### Locating the biaxial strain in the (001) plane at which NiSi (Pnma) attains a given mean nearest-neighbour distance

We sought the biaxial strain in the (001) plane at which the mean nearest-neighbour distance of NiSi (Pnma) reaches 2.264 Å to within 0.001 Å, using PBEsol calculations in VASP 6.6.1. Runs are available at 0, +0.5, +1 and +1.5 % and at no other settings.

An initial calculation at +1 % returned 2.272 Å.

The current result was too high, and given that stretching a crystal usually moves its atoms apart, the appropriate next setting was +0.5 %. This run returned 2.268 Å.

A straight line through the last two points reaches the target at about 0.00 %. The nearest available setting is 0 %, which gave 2.264 Å.

With this value inside the tolerance, the search was concluded.